The aim was to find the biaxial strain in the (001) plane that brings the density of Zr3HfO8 (Pmm2) to 6.89 g/cm³, within 0.02 g/cm³. The calculations used PET-MAD-S 1.6 in UPET. No setting other than 0, +1, +2 and +3 % is accessible to the calculations.

The starting point was 0 %, which gave 7.13 g/cm³. So far the result is too high. It is known that stretching a crystal usually lowers its density. The search therefore moves to +2 %. There the value is 6.90 g/cm³. This meets the tolerance. In total, the search required two runs.